Finding the right biaxial strain in the (001) plane for a chosen in-plane stress in Ir (fcc)

We want the biaxial strain in the (001) plane at which Ir (fcc) has an in-plane stress of -10.382 GPa, to within 2.000 GPa, and we find it with PET-OMat-S calculations in UPET. Only -3, -1.5, +1.5 and +3 % are available as settings for the runs.

The first run, at +1.5 %, gives 8.538 GPa.

With the current value too high, we can use a simple physical fact. More stretching needs more tensile stress. Following this, the search moves to -1.5 % and obtains -9.718 GPa. This is close enough to the target of -10.382 GPa, and the search stops.